Finding the pressure at which SeC2S2N2 (Pnma) reaches a target lattice parameter a

At what pressure does SeC2S2N2 (Pnma) reach a lattice parameter a of 9.3497 Å, within 0.0060 Å? Calculations with PET-OMat-S+D3(BJ) in UPET can answer that, as follows. Of all the settings one might want, only 0, 0.5, 1 and 1.5 GPa can actually be computed.

Starting at 0 GPa, the calculation gives 9.4762 Å. Here it helps to recall that pressure usually shortens the lattice parameters. The value is currently too high, so the next run uses 1 GPa and gives 9.3813 Å. From a straight line through the two most recent results, the target should be at about 1.33 GPa. The run at 1.5 GPa, as close as possible to that, gives 9.3506 Å. That counts as a match for the target, and the search is finished after three runs.